I want to find the pressure at which the band gap of Cs2AgBiIBr5 (I4mm) reaches 0.813 eV, within 0.010 eV, using PBEsol calculations in GPAW. The settings open to me are 0, 2, 4 and 6 GPa, and nothing else.

The first run, at 4 GPa, gives 0.722 eV. That falls short of the target. I needed a second point to see the direction and took 0 GPa: 0.925 eV. The linear estimate from the last two runs is about 2.2 GPa. I used 2 GPa, the closest setting, and got 0.814 eV. Close enough to 0.813 eV. Search done.